### Searching among crystals of space group Pm that contain sulfur for a crystal with a chosen shear modulus

Which of 8 crystals of space group Pm that contain sulfur has a shear modulus of 27.63 GPa, to within 0.60 GPa? The shear modulus is calculated for one candidate after another with LDA in CP2K.

Each candidate's volume per atom, taken from earlier calculations, appears in the following table.

```
candidate,volume per atom (Å³)
GeSnS2,20.83
InBi2SbTe4S2,28.98
CdCoSb2S2,20.03
ZrTiS6,18.42
Ga4TeSeS2,24.58
Al4TeSeS2,24.99
Cd4Te2SeS,29.64
Cd4TeSeS2,27.21
```

For crystals of space group Pm that contain sulfur, earlier results indicate that shear modulus mostly falls where volume per atom is larger. The search uses this to pick candidates.

A first calculation on Ga4TeSeS2 yields 10.52 GPa.

The value lies below the target. A candidate with a smaller volume per atom is needed. ZrTiS6, at 18.42 Å³, gives 27.27 GPa.

The search is complete after two runs, since this crystal meets the target.